Suppose we need a crystal with a density of states near the Fermi level of 0.53 states/eV per atom, within 0.01 states/eV per atom, and we have 14 crystals of space group Pmm2 that contain tin to choose from. The density of states near the Fermi level is calculated with PBEsol in SIESTA, one candidate at a time.

For each candidate we also know the volume per atom from previous calculations. These values are collected in the following table.

```
candidate    volume per atom (Å³)
Cu3Ag3Sn2                   16.13
CuAg2Pd3Sn2                 16.28
GeSnPbC                     23.82
Co3Ag3Sn2                   15.45
Ni3Ag3Sn2                   15.26
Mg3Pt3SnSb                  17.97
Ge3SnPb4                    33.69
CuAu2Pd3Sn2                 16.45
Ag3Pd3Sn2                   16.84
In2CuPd3Sn2                 18.29
Ni3Cu3Sn2                   13.17
In3Cu3Sn2                   20.59
Zn3Pt3SnSb                  16.56
SnGeSiC                     18.29
```

Earlier results for crystals of space group Pmm2 that contain tin show that those with a larger volume per atom mostly have a lower density of states near the Fermi level, and we can use this to guide our choice.

We begin with SnGeSiC, whose density of states near the Fermi level comes out as 0.30 states/eV per atom. To bring the value up toward the target, we pick a crystal with a smaller volume per atom, namely Ni3Cu3Sn2 with 13.17 Å³. It yields 0.53 states/eV per atom. That is close enough to 0.53 states/eV per atom, which makes this crystal the one we wanted. We needed two runs to find it.